The question for MgSiP2 (I-42d) is which share of P replaced by As gives a Young's modulus of 80.69 GPa within 0.30 GPa. Runs with PET-OMat-S in UPET settle it. Only the settings 0, 25, 50, 75 and 100 % can be computed, and the search is restricted to them.

The search begins at 25 %, which gives 81.24 GPa.

The first value is too high, and one point gives no direction. The run at 50 % returns 79.94 GPa.

No setting meets the tolerance. The target of 80.69 GPa lies between the results for 25 % and 50 %, which are neighbouring settings, but neither is close enough. The nearer one is 25 %, with 81.24 GPa. A straight line between the two results reaches the target at about 36 %.